This search determined the biaxial strain in the (0001) plane at which the mean nearest-neighbour distance of SiC (P3m1) equalled 1.797 Å within 0.001 Å, using PBEsol in Quantum ESPRESSO. Only the settings -1.5, -0.75, 0, +0.75 and +1.5 % were open to calculation.

The first run, at -0.75 %, gave 1.789 Å. The value so far was too low. Since stretching a crystal usually moves its atoms apart, the next run used 0 %, which gave 1.795 Å. The direction was right but the step too short, and a run further on, at +0.75 %, followed, giving 1.800 Å. No setting met the tolerance. The target of 1.797 Å fell between the results for the neighbouring settings 0 % and +0.75 %, yet both missed it. 0 % came closest, at 1.795 Å. Linear interpolation between the two placed the target at about +0.30 %.